The question is which of 11 crystals of three elements has an elastic constant C11 of 407 GPa, within 10 GPa. The elastic constant C11 is calculated for one candidate at a time with PBE in CP2K 2026.2.

From earlier calculations, volume per atom is available for every candidate and is given in the table below.

| candidate | structure | volume per atom (Å³) |
|---|---|---|
| VAlFe2 | Heusler | 11.62 |
| YInCu2 | Heusler | 18.56 |
| ZnIn2Se4 | I-4 | 28.54 |
| ZnHgS2 | R3m | 23.53 |
| BaCd2P2 | P-3m1 | 26.55 |
| Al2RhRu | Heusler | 13.53 |
| Al2SbAs | R3m | 26.82 |
| AgSbS2 | R3m | 24.48 |
| PdPtSe2 | P-3m1 | 19.17 |
| LiSbS2 | P-3m1 | 21.20 |
| GaBiO3 | R32 | 13.58 |

The choice was guided by a trend seen in earlier results for crystals of three elements: a larger volume per atom mostly comes with a lower elastic constant C11. Starting with ZnIn2Se4, a value of 44 GPa is found. Too low a value is obtained, so the search moves to a smaller volume per atom. VAlFe2, at 11.62 Å³, gives 407 GPa. This crystal is thus the one that was sought, found after two runs.